Which of 11 crystals of 5 elements has a formation energy of −0.341 eV/atom, within 0.080 eV/atom? We calculate the formation energy with r2SCAN in GPAW, one candidate at a time. We already have the mean atomic mass for all candidates, as listed below.

| candidate | mean atomic mass (u) |
|---|---|
| In6Sb2As2PN (Cm) | 94 |
| Cu2HgPbSeS3 (Cc) | 89 |
| MgZn2CdSi2O8 (C2/m) | 32 |
| MnCu4HgGe2Te8 (Amm2) | 105 |
| BaSrTaSnO6 (P4/mmm) | 62 |
| ZnCuAgSnS4 (I-4) | 60 |
| CdAgHCO3 (P-6m2) | 40 |
| InCu2Pd2SnBi2 (P3m1) | 124 |
| ZnCuAgSnTe4 (Aem2) | 108 |
| Al3GaIn2SbAs5 (Cm) | 73 |
| ZrHfTiRuN4 (Pm) | 59 |

Among crystals of 5 elements, earlier results suggest that the formation energy is mostly higher when the mean atomic mass is higher. The search makes use of this trend. A first calculation for BaSrTaSnO6 gives −2.769 eV/atom. Too low. The next choice is ZnCuAgSnTe4, with a higher mean atomic mass of 108 u, and it yields −0.248 eV/atom. From a linear estimate, a mean atomic mass of about 106 u should hit the target. Of the remaining crystals, MnCu4HgGe2Te8 is closest at 105 u, and its result is −0.200 eV/atom. For MnCu4HgGe2Te8, the value moved away from the target, contrary to the rule of thumb. This shows that the mean atomic mass does not decide everything, and we continue. Since the result is above the target, we look for a lower mean atomic mass. Cu2HgPbSeS3, at 89 u, gives −0.305 eV/atom. This crystal is the one we were looking for, so the search ends after four runs.